The question is which of 10 crystals of three elements has an effective hole mass of 0.33 mₑ, within 0.04 mₑ. The effective hole mass is calculated with revPBE+D3(BJ) in CP2K, one candidate at a time.

Earlier calculations give the minimum direct gap for each candidate, as shown below.

| candidate | structure | minimum direct gap (eV) |
|---|---|---|
| Si2PbN4 | Cc | 1.19 |
| MgSiO3 | C2/m | 4.94 |
| TlAsI4 | Cmmm | 0.57 |
| ZnGeP2 | I-42d | 1.42 |
| AlIn6P7 | R3m | 0.93 |
| Al3Ga2As5 | I-4m2 | 1.33 |
| LiGaS2 | R3m | 0.94 |
| Al3AsP2 | P3m1 | 2.58 |
| GaAlN2 | R3m | 2.83 |
| Na3SbS3 | R3c | 2.70 |

Earlier results for crystals of three elements show that those with a larger minimum direct gap mostly have a larger effective hole mass, and this trend guided the choice.

A calculation for Si2PbN4, the first candidate, yields 1.26 mₑ. The result lies above the target, and the search moves to a smaller minimum direct gap. For TlAsI4 (0.57 eV) the calculation yields 0.30 mₑ. Its result meets the target of 0.33 mₑ within the tolerance, which identifies it as the crystal sought.